This section identifies which of 11 crystals that contain gallium reaches a band gap of 1.03 eV to within 0.10 eV. Each candidate is calculated in turn with HSE06 in the unnamed plane-wave code. The geometries entering these calculations had been relaxed with r2SCAN.

The mean atomic mass, known beforehand for all candidates, is given in the table below.

| candidate | structure | mean atomic mass (u) |
|---|---|---|
| Al4GaInAs2P4 | C2 | 47 |
| ZnGaCuIr | I-4m2 | 98 |
| Ga4In3Sb7 | R3m | 105 |
| HfZnGa2N4 | I-42m | 55 |
| GaCuHg2S4 | I-4 | 83 |
| Ga2CuAgTe3Se | Pc | 97 |
| Ga2B3As5 | R3m | 55 |
| Ga2SbAs | P3m1 | 84 |
| GaRu3Ge2 | P6/mmm | 86 |
| LiGa2CuTe4 | I-42m | 90 |
| Li2Ga2SeS3 | C2 | 41 |

For crystals that contain gallium, earlier results indicate that the band gap is mostly smaller where the mean atomic mass is higher. This trend guides the search.

The calculation begins with HfZnGa2N4 and yields 3.41 eV. To lower the result, we select Ga2CuAgTe3Se, with a higher mean atomic mass of 97 u. Its value is 0.35 eV. This is below the target, so a crystal with a lower mean atomic mass is next: GaRu3Ge2, with 86 u. It gives 0.00 eV. The result for GaRu3Ge2 moved away from the target, against the rule of thumb, so the mean atomic mass is not the only factor. The search continues. To raise the result, we select GaCuHg2S4, with a lower mean atomic mass of 83 u. Its value is 0.98 eV. This crystal is therefore the one sought, found after four runs.